This search looks among 11 crystals that contain selenium for a minimum direct gap of 0.627 eV within 0.090 eV. Each candidate is calculated in turn with HSE06+D3(BJ) in VASP 6.6.1. The crystal structures used here had been relaxed beforehand with r2SCAN. Below, each candidate is listed with its known mean atomic mass.

```
candidate    structure  mean atomic mass (u)
HgCdSe2           P3m1                 117.7
Na4SeSO8          F222                  23.6
Cd4Hg2Se5S        P3m1                 106.5
ZnSe          wurtzite                  72.2
Mg5Zn3Se4S4         Cm                  47.6
Cd5TeSeS3         Imm2                  86.5
Mg5TeSeS3         Imm2                  42.4
Mg4TeSeS2         P3m1                  46.0
Cd4TeSeS2         P3m1                  90.0
CdHgSeS            R3m                 106.0
ZnHgSe2           P3m1                 106.0
```

Guiding the choice is a rule from earlier results for crystals that contain selenium: as mean atomic mass rises, minimum direct gap mostly falls. The search begins with Na4SeSO8, which gives 5.954 eV. Since the result is too high, HgCdSe2 is chosen next for its higher mean atomic mass of 117.7 u, and it gives 0.584 eV. Being within the tolerance, this crystal concludes the search.